At which biaxial strain in the (111) plane does the volume per atom of BaS (rock salt) reach 32.835 Å³, within 0.050 Å³? Calculations with PET-OMat-S+D3(BJ) in UPET 0.3.1 answer this question. Runs are restricted to -1.5, -0.75, 0, +0.75 and +1.5 %, and no intermediate settings can be computed.

Starting at 0 %, the calculation yields 32.597 Å³. Because stretching a crystal usually gives it more volume, a value that is too low calls for a move toward +0.75 %. The run there gives 32.849 Å³. With this, the search is complete after two runs.